The aim was to find the pressure at which Ta5Al2C3 (R-3m) attained a lattice parameter c of 49.20 Å within 0.06 Å. Calculations were performed with PBE in VASP. Only the settings 0, 4, 8 and 16 GPa were available for the calculations.

The starting point was 0 GPa, with a result of 49.87 Å.

The value obtained so far was too high. Since pressure usually shortens the lattice parameters, the search moved to 8 GPa, which gave 49.23 Å. This value fell within the tolerance, so the search was concluded after two runs.